Searching among crystals of four elements for a crystal with a prescribed minimum direct gap

The task is to identify, among 11 crystals of four elements, a crystal whose minimum direct gap equals 0.4 eV within 0.1 eV. Calculations are performed with r2SCAN+rVV10 in VASP for one candidate at a time.

The following table lists the mean atomic mass of each candidate, which is already known.

| candidate | structure | mean atomic mass (u) |
|---|---|---|
| YGa2BN4 | P3m1 | 36.9 |
| Li2VSbO6 | R-3 | 28.3 |
| Ge4TeSe2S | Pm | 76.0 |
| Y4MgP4O | P-43m | 52.0 |
| GaB2As2P | Amm2 | 45.4 |
| AgPbBrO | P4/nmm | 102.7 |
| GeAs4Te6S | P-3m1 | 97.5 |
| Mn2P2Se3S3 | R3 | 50.5 |
| LiYPCl | R3m | 40.6 |
| WMoTeSe3 | P-3m1 | 107.4 |
| Mg2SiSnO6 | R3 | 29.1 |

Among crystals of four elements, a higher mean atomic mass has in earlier results mostly gone together with a smaller minimum direct gap. The search uses this to decide which candidate to try.

1. For LiYPCl, with which the search opens, the result is 2.6 eV.
2. Since the result lies above the target, we turn to a crystal with a higher mean atomic mass, namely GeAs4Te6S at 97.5 u. It gives 0.4 eV.

This lies within the tolerance around the target of 0.4 eV, so this crystal is the one sought, found after two runs.